The question here is which of 9 films that contain aluminium has a net spin moment per atom of 0.38 μB, within 0.03 μB. The net spin moment per atom is calculated with WC in FLEUR, one candidate at a time. Before these calculations, the structures had been relaxed with PBE.

The table below lists the density of states near the Fermi level for each candidate, taken from earlier calculations.

| candidate | crystal structure | film | DOS within 0.2 eV of the Fermi level (states/eV per atom) |
|---|---|---|---|
| Al2GaCo3(100) | – | 8 Å, Ga at the surface | 1.06 |
| Al2CoRh(110) | P4/mmm | 8.3 Å | 0.52 |
| Al2FeNi3(110) | – | 12 Å, Fe at the surface | 0.67 |
| Al3Fe2(0001) | – | 12 Å, Fe at the surface | 1.13 |
| MnAl2Cu(110) | P4/mmm | 8.0 Å | 0.58 |
| Al2Co3Ge(100) | – | 8 Å, Ge at the surface | 1.00 |
| AlFe3(110) | Fm-3m | 8.1 Å | 1.00 |
| Al2Co3Si(100) | – | 8 Å, Si at the surface | 0.93 |
| AlCo2Ni2Pt(001) | – | 13 Å, Al at the surface | 1.16 |

Among films that contain aluminium, a higher density of states near the Fermi level has mostly gone with a larger net spin moment per atom in earlier results. That helped decide which candidate to try. Starting with Al3Fe2(0001), the result was 1.00 μB. The result lies above the target. The next candidate was Al2Co3Si(100), with a lower density of states near the Fermi level of 0.93 states/eV per atom, and it gave 0.32 μB. Since the result is below the target, I moved to a higher density of states near the Fermi level and took Al2Co3Ge(100) (1.00 states/eV per atom), which gave 0.31 μB. Here the rule of thumb failed: Al2Co3Ge(100) moved the result away from the target. Other things besides the density of states near the Fermi level play a part, and the search went on. Since the result is below the target, I moved to a higher density of states near the Fermi level and took Al2GaCo3(100) (1.06 states/eV per atom), which gave 0.36 μB. Since that is close enough to 0.38 μB, this crystal is the one the search was meant to find, and the search ends after four runs.